The task was to find which of 13 crystals of three elements had a density of 7.291 g/cm³, within 0.400 g/cm³. The density was calculated with PET-OMAD-S in UPET 0.3.1 for one candidate at a time. The following table lists the mean atomic mass, already known for each candidate.

```
candidate          mean atomic mass (u)
SnPb3S4 (P4/mmm)                  108.6
Hf2Ti3N5 (Immm)                    57.1
Na4IBr3 (Pm-3m)                    57.3
WPbSe4 (I4_1/a)                   117.8
TiZnIr2 (P4/mmm)                  124.4
WMoN2 (P-6m2)                      77.0
Ga3BiP2 (P3m1)                     80.0
Na7LiSe4 (P-43m)                   40.3
Cd3SnS4 (P4/mmm)                   73.0
HfTiO4 (P2_1/m)                    48.4
Zr2Pb3S7 (I4/mmm)                  85.7
HfTi3O8 (C222)                     37.5
TaNbGe (P3m1)                     115.5
```

We used a trend seen in earlier results for crystals of three elements: a higher mean atomic mass mostly went with a higher density. The calculation for the first candidate, HfTiO4, gave 4.380 g/cm³. Because the last result was too low, Cd3SnS4, with a higher mean atomic mass of 73.0 u, was calculated next and gave 5.888 g/cm³. The last two results, joined by a straight line, suggested a mean atomic mass of about 95.9 u. The next run was therefore for Zr2Pb3S7, at 85.7 u, and gave 5.828 g/cm³. Against expectation from the rule of thumb, the value for Zr2Pb3S7 moved away from the target, so other factors besides mean atomic mass played a part. The search was continued. With the result too low, we chose SnPb3S4, whose mean atomic mass of 108.6 u was higher. Its calculation gave 7.149 g/cm³. With this result close enough to 7.291 g/cm³, the search among the crystals was complete.